**Locating a specified band gap among crystals of four elements**

Objective: identify which of 13 crystals of four elements has a band gap of 0.69 eV, within 0.10 eV. The band gap is calculated with r2SCAN+rVV10 in the unnamed plane-wave code, one candidate at a time.

Candidate formation energies from earlier calculations are tabulated below.

```
candidate    structure  formation energy (eV/atom)
Sr3ZnFe2O6      P4/mmm                      −2.250
Li12Mn4SO11       Amm2                      −1.995
InBPN             Amm2                       0.546
NbW2MoSe8        P-6m2                      −0.732
Ni4Sn2BiSb      I4/mmm                       0.154
ScPbPCl2         P-6m2                      −0.917
CdGePb2O4         I4mm                      −1.084
YCuCl2F2          P4mm                      −2.600
AlB5As2N4         P3m1                       0.060
Hf3CoNiSi3      Cmc2_1                      −0.877
GeSnPb2F8         P4mm                      −2.466
Ba3BPO3       P6_3/mmc                      −2.542
TaSn2BiO6         Amm2                      −1.835
```

Among crystals of four elements, formation energy and band gap mostly move in opposite directions in earlier results: a higher formation energy goes with a smaller band gap. The search uses this.

Starting with Ni4Sn2BiSb, the calculated band gap is 0.00 eV.

The last value is too low. Moving to a lower formation energy, the next candidate is NbW2MoSe8, with −0.732 eV/atom. It gives 0.00 eV.

Since the value falls short of the target, CdGePb2O4 is chosen next for its lower formation energy of −1.084 eV/atom. Result: 0.72 eV.

The target of 0.69 eV is met by this crystal, and the search stops here.